**Screening the lattice parameter a of crystals with the wurtzite structure**

To find a crystal with a lattice parameter a of 4.14 Å within 0.03 Å among 13 crystals with the wurtzite structure, candidates are calculated one after another with PBE+D3(BJ) in VASP 6.6.1. Each candidate comes with a known mean atomic mass, listed here.

```
candidate  mean atomic mass (u)
BN                         12.4
InP                        72.9
AgI                       117.4
CdS                        72.2
CuCl                       49.5
CuSe                       71.3
BeTe                       68.3
MgTe                       76.0
ZnTe                       96.5
InAs                       94.9
AlAs                       51.0
GaAs                       72.3
GaSb                       95.7
```

Earlier results show a trend among crystals with the wurtzite structure: the mean atomic mass and the lattice parameter a mostly rise together, so a higher mean atomic mass points to a larger lattice parameter a. The candidates are chosen accordingly. For CuCl, the first candidate, the result is 3.74 Å. This is too low, so a crystal with a higher mean atomic mass is next: BeTe, with 68.3 u. It gives 3.93 Å. The last two results, taken along a straight line, suggest a mean atomic mass of roughly 89.1 u. Among the candidates left, InAs with 94.9 u is the closest match and gives 4.31 Å. A linear estimate from the last two results places the target near a mean atomic mass of 83.0 u. The closest remaining candidate is MgTe (76.0 u), which yields 4.54 Å. With MgTe, the result moved the wrong way, a sign that the mean atomic mass does not determine everything. The search proceeds nonetheless. With the result above the target, the search moves to a lower mean atomic mass and takes CuSe (71.3 u), which gives 3.73 Å. The value is too low, which points to a higher mean atomic mass. The next candidate, InP at 72.9 u, gives 4.16 Å. This is the crystal sought, and the search ends.